This search covers 8 crystals of space group P4/mmm. It seeks a maximum zone-centre phonon frequency without LO shift of 225.94 cm⁻¹ (tolerance 20.00 cm⁻¹) and calculates it with optB88-vdW in SIESTA for one candidate at a time.

The volume per atom of each candidate, known from earlier calculations:

```
candidate,volume per atom (Å³)
NaPb,28.7
Rb2Sn2O5,17.1
HfTiCN,11.1
La2PN,23.6
ScInN2,12.4
SrZnO2,14.2
ZrTiCN,11.4
ReTcO6,13.5
```

Guide for crystals of space group P4/mmm, from earlier results: a larger volume per atom mostly comes with a lower maximum zone-centre phonon frequency without LO shift.

Calculated first, ZrTiCN has a maximum zone-centre phonon frequency without LO shift of 633.86 cm⁻¹. Too high. Next comes La2PN, with a larger volume per atom of 23.6 Å³, giving 264.82 cm⁻¹. The result exceeds the target, so the search moves to a larger volume per atom: NaPb (28.7 Å³) yields 167.22 cm⁻¹. No match found. The expected volume per atom runs from 23.6 Å³ to 28.7 Å³, based on the results so far and the search rule. No untried candidate lies in this interval. The nearest result was that of La2PN, at 264.82 cm⁻¹.